### Target change in volume per atom for LiI (rock salt): search over pressure

The aim is to find the pressure at which the change in volume per atom of LiI (rock salt) reaches -4.78 %, within 0.50 %. This is determined by calculations with PET-OMat-S in UPET 0.3.1. Calculations are available only at the following settings: 1, 2, 3 and 4 GPa.

At 3 GPa, the first run yields -11.08 %. The value is too low. One run does not indicate the direction, so a second run follows at 2 GPa, giving -8.08 %. Linear estimation from the last two runs places the target near 0.9 GPa. The closest available setting, 1 GPa, gives -4.54 %. This lies within the tolerance of the target value, and the search ends here.